The aim is to find the strain along [100] under uniaxial stress at which the effective hole mass of Mo4Se7S (Pm) reaches 0.845 mₑ within 0.005 mₑ. Each run uses r2SCAN+D3(BJ) in VASP 6.6.1. Only the settings -2, -1, 0, +1 and +2 % are available for calculation.

Starting at 0 %, the result is 0.889 mₑ. This value is too high. One run does not show which way to move, so a second run is made at −1 %. It gives 0.919 mₑ. From a straight line through the last two results, the target lies at about +1.5 %. The next run is at +1 % and gives 0.869 mₑ. A straight line through the last two runs reaches the target at about +2.0 %. The nearest available setting is +2 %, which gives 0.847 mₑ. The deviation from 0.845 mₑ is within the tolerance. In total, the search took four runs.